For Al2GaAsP2 (Cm), the share of Al replaced by In is varied until the density comes to 4.78 g/cm³, within 0.06 g/cm³. The calculations use r2SCAN in VASP 6.6.1. No settings other than 0, 25, 50, 75 and 100 % can be run.

Starting at 25 % gives 3.83 g/cm³. Too low. To find the direction, a second run follows at 75 %, giving 4.58 g/cm³. A straight line through the last two runs reaches the target at about 88 %. The nearest available setting is 100 %, which gives 4.89 g/cm³. 75 % and 100 % are adjacent and their results straddle 4.78 g/cm³. Neither is close enough. 100 % gives the smaller deviation, with 4.89 g/cm³. On a straight line, 4.78 g/cm³ would be reached at about 91 %.

The table lists every run above in the order of execution.

```
share replaced (%)  density (g/cm³)
25                             3.83
75                             4.58
100                            4.89
```